Among 11 crystals of three elements, you look for a band gap of 4.439 eV, with a tolerance of 0.200 eV. The calculations run one by one in VASP with MS2. You start from structures that were already relaxed with PBEsol. Here is the known mean atomic mass of each candidate.

```json
[
  {"candidate": "CuAu2Sn", "structure": "P-6m2", "mean atomic mass (u)": 144.05},
  {"candidate": "B2SbAs", "structure": "P-4m2", "mean atomic mass (u)": 54.58},
  {"candidate": "TaNb3Bi4", "structure": "Pmm2", "mean atomic mass (u)": 161.95},
  {"candidate": "AlHO2", "structure": "Pnma", "mean atomic mass (u)": 15.00},
  {"candidate": "Hf3SnO8", "structure": "P-43m", "mean atomic mass (u)": 65.18},
  {"candidate": "CaMoO4", "structure": "I4_1/a", "mean atomic mass (u)": 33.34},
  {"candidate": "AgTcO4", "structure": "I4_1/a", "mean atomic mass (u)": 44.81},
  {"candidate": "TbVO4", "structure": "I4_1/amd", "mean atomic mass (u)": 45.64},
  {"candidate": "ZrNbN2", "structure": "P-6m2", "mean atomic mass (u)": 53.04},
  {"candidate": "TiSi2O6", "structure": "C222", "mean atomic mass (u)": 22.23},
  {"candidate": "HfSi7C8", "structure": "P3m1", "mean atomic mass (u)": 29.45}
]
```

The choice follows a trend from earlier results for crystals of three elements. Where the mean atomic mass is higher, the band gap is mostly smaller.

For AlHO2, the first candidate, you obtain 6.422 eV.

That is too high, so the next candidate has a higher mean atomic mass: B2SbAs, with 54.58 u. It gives 1.051 eV.

A linear estimate from the last two results points to a mean atomic mass near 29.61 u. The closest remaining candidate is HfSi7C8 (29.45 u), which yields 1.165 eV.

To raise the value, you take TiSi2O6, with a lower mean atomic mass (22.23 u), and obtain 4.596 eV.

That matches the target of 4.439 eV, and the search ends after four runs.